The question here is at which pressure the mean nearest-neighbour distance of Zr2Sn2SeS7 (P3m1) reaches 2.576 Å, within 0.001 Å. Calculations with r2SCAN+D3(BJ) in VASP 6.6.1 answer it. One thing to be aware of is that the setting cannot be varied freely. Runs are possible at 0, 0.5, 1 and 2 GPa and at no other values.

A first run at 0.5 GPa gives 2.573 Å. The current result is too low, and pressure usually brings the atoms closer together. Putting those two together, the next setting to try was 0 GPa. It gave 2.577 Å.

Since this is within the tolerance, the search is finished, with two runs in total. By interpolation between the runs, the setting for exactly 2.576 Å is about 0.125 GPa.